The question is at which biaxial strain in the (001) plane the strain normal to the plane of GaAlP2 (Pmn2_1) reaches 1.57 %, within 0.30 %. Calculations with PBEsol in ABINIT 10.8.3 answer it. No runs can be made at settings other than -3, -1.5, +1.5 and +3 %.

At +3 %, the first run gives -3.00 %. The current value is too low. It is known that a crystal that is stretched in a plane usually gets thinner across it. The next setting is chosen on that basis. The run uses +1.5 %. It gives -1.48 %. A straight line through the last two runs reaches the target at about -1.5 %. The nearest available setting is -1.5 %. It gives 1.44 %. The condition is fulfilled. No further runs are needed.